**Finding the isotropic strain for a target band gap in MgTe (wurtzite)**

At which isotropic strain does the band gap of MgTe (wurtzite) come to 2.70 eV, within 0.02 eV? This is answered with calculations in the unnamed code, using PBE. We can run calculations at the following settings only: -3, -2.4, -0.6 and 0 %.

A first calculation at 0 % yields 2.37 eV. The first run was made at a setting at one end of the range, and its value was too low, so only settings on one side remain. The next run therefore uses -0.6 %, which gives 2.45 eV. A straight line through the two latest runs suggests about -2.47 %. The run is made at -2.4 %, the closest available setting. It gives 2.71 eV. This value is close enough to 2.70 eV. The search ends after three runs.

Here is the complete list of runs described above. They appear in the order in which they were carried out.

```
strain (%)  band gap (eV)
0                    2.37
-0.6                 2.45
-2.4                 2.71
```